### Searching sheets that contain nitrogen for a target electron affinity

This search asks which of 11 sheets that contain nitrogen has an electron affinity of 4.22 eV, within 0.08 eV. We calculate the electron affinity with PBEsol in VASP 6.6.1, one candidate at a time. From earlier calculations, the mean nearest-neighbour distance of every candidate is known:

| candidate | mean nearest-neighbour distance (Å) |
|---|---|
| B3P2N | 1.592 |
| BiAsN2F2 | 1.821 |
| BiSbN2F2 | 2.076 |
| AlB2N3 | 1.516 |
| Ga3P2N | 1.974 |
| BiPN2F2 | 1.679 |
| ZrIN | 2.446 |
| Al3P2N | 1.958 |
| B2SbN | 1.651 |
| Ge2BrN | 2.161 |
| Pb2BrN | 2.447 |

For sheets that contain nitrogen, earlier results link a larger mean nearest-neighbour distance to a larger electron affinity in most cases, and the choice of the next candidate follows this trend.

1. The first candidate is Pb2BrN, with an electron affinity of 4.78 eV.
2. Since the value is too high, we move to a smaller mean nearest-neighbour distance and calculate Ge2BrN (2.161 Å), which yields 4.27 eV.

This is the crystal the search looks for, so the search stops.